# Finding the pressure that gives NaBiS2 (R-3m) the wanted mean nearest-neighbour distance

For NaBiS2 (R-3m), we search for the pressure that gives a mean nearest-neighbour distance of 2.80 Å, within 0.01 Å. Each run uses PBEsol in the unnamed code. We can run the calculations only at 0, 1.5, 3 and 4.5 GPa.

The first run, at 4.5 GPa, gives 2.78 Å. The current value is too low. Physics tells us that pressure usually brings the atoms closer together. On that basis we pick 3 GPa next and get 2.80 Å. That is within the tolerance, so no further runs are needed.